## Finding a suitable volume per atom among crystals that contain zirconium

One by one, 8 crystals that contain zirconium are calculated with PBE in VASP, with the goal of finding a volume per atom of 10.6 Å³ within 0.3 Å³. The table below lists the mean atomic mass of each candidate, which is already known.

| candidate | mean atomic mass (u) |
|---|---|
| ZrNiSi2 (Pmn2_1) | 51.52 |
| ZrHfGe2 (Pmmm) | 103.74 |
| ZrSiGe4N8 (C2/m) | 37.28 |
| ZrTiB4 (Immm) | 30.39 |
| Sr2ZrRuO6 (C2/m) | 46.35 |
| Zr3TaN4 (R-3m) | 63.83 |
| Zr4CrGa3 (I4/mcm) | 78.26 |
| Ca2ZrHfO6 (Fm-3m) | 44.59 |

The choice of candidates is guided by earlier results for crystals that contain zirconium, in which a higher mean atomic mass usually came with a larger volume per atom.

For Sr2ZrRuO6, the first candidate, the calculated volume per atom is 13.3 Å³. This is too high, so a crystal with a lower mean atomic mass is chosen next: ZrTiB4, with a mean atomic mass of 30.39 u. It gives 9.5 Å³. From a linear estimate based on the last two results, the target should lie at a mean atomic mass near 35.01 u. The nearest remaining candidate, ZrSiGe4N8 at 37.28 u, gives 10.7 Å³. This crystal is therefore the one being looked for, and the search stops.